Search over share of Zr replaced by Ti for ZrO2 (P4_2/nmc). Goal: electronic permittivity 6.044 ± 0.100. Each run uses PBEsol in VASP. Runs are available only at 0, 25, 50, 75 and 100 %.

Run 1 at 100 % yields 8.084.

Run one sat at the edge of the available settings and came out too high. With one side left to search, 75 % is next. Result: 7.179.

By a linear estimate the target lies at about 44 %. The next run is at the nearest available setting, 50 %: 6.092.

The target is 6.044, and this result is within tolerance. The search ends after three runs.